Here the search is over 13 crystals of space group Im-3m for a Young's modulus of 344 GPa, allowing 10 GPa. The calculations are done one at a time with PET-MAD-S 1.6 in UPET 0.3.1. Here is the mean nearest-neighbour distance for each candidate, taken from earlier calculations:

```
candidate    mean nearest-neighbour distance (Å)
Cs3RbBr4                                    3.71
MgSc3Ag4                                    2.95
La4MgZn3                                    3.29
CsRb3Au4                                    3.57
Cs3RbI4                                     3.95
Al4Co3Ru                                    2.49
Cs4SnPb3I12                                 3.41
Ga3Ir4Si                                    2.61
Li3Mg5                                      3.00
Y3BiCl12                                    2.63
Mg3ScAg4                                    2.89
LiMg7                                       3.06
TiV3Rh12                                    2.66
```

Earlier results show that, for crystals of space group Im-3m, those with a larger mean nearest-neighbour distance mostly have a lower Young's modulus. The choice of candidates follows this. Starting with Ga3Ir4Si, the calculated Young's modulus is 67 GPa. Since the result is too low, I moved to a crystal with a smaller mean nearest-neighbour distance, namely Al4Co3Ru (2.49 Å), which gives 338 GPa. With this result the crystal counts as a match for 344 GPa, and no further candidates need to be checked.